I ran PBE+D3(BJ) in GPAW 26.7.0 to find the biaxial strain in the (0001) plane at which YMoSe3 (P3m1) reaches a net spin moment per atom of 0.24 μB. The tolerance was 0.01 μB. I can only run it at 0, +1.2, +2.4 and +3.6 %.

At +2.4 %, the first result is 0.39 μB.

That is too high. One run doesn't show which way to go, so I made a second one at 0 %. It gives 0.24 μB.

That is within the tolerance, so the search stops here.